# Setting the lattice parameter c of SnPb2O4 (P4_2/mbc) by adjusting the pressure

We look for the pressure that brings the lattice parameter c of SnPb2O4 (P4_2/mbc) to 6.3162 Å, allowing a deviation of 0.0070 Å. Each run uses SevenNet-l3i5 in SevenNet. Calculations can only be carried out at the following settings: 0, 2, 4 and 6 GPa.

The search begins with a run at 0 GPa, which gives 6.4694 Å. The value so far is too high. Since pressure usually shortens the lattice parameters, the next setting to try is 4 GPa, which gives 6.3655 Å. The linear estimate from the last two runs is about 5.9 GPa. The closest setting we can use is 6 GPa, and there the result is 6.3200 Å. That result is close enough to 6.3162 Å, and the search stops after three runs.